Calculations with PBE in VASP show at which biaxial strain in the (0001) plane the band gap of BN (P6_3/mmc) comes to 3.60 eV, within 0.02 eV. All structures were first relaxed with rVV10. The calculations here used those structures. The calculations can be done at -2.4, -1.2, 0, +1.2 and +2.4 % only.

We start at -2.4 %. The result is 3.76 eV.

The search started from an extreme setting. That run gave a value that was too high. All remaining settings therefore lie on one side. The next choice was -1.2 %, which gave 3.66 eV.

A linear estimate from the last two runs points to about -0.5 %. We run the closest setting, 0 %, and get 3.56 eV.

No setting meets the target of 3.60 eV. It falls between the results for -1.2 % and 0 %, which are neighbours. Both miss the tolerance. 0 % comes closest, at 3.56 eV. Linear interpolation places the target near -0.5 %.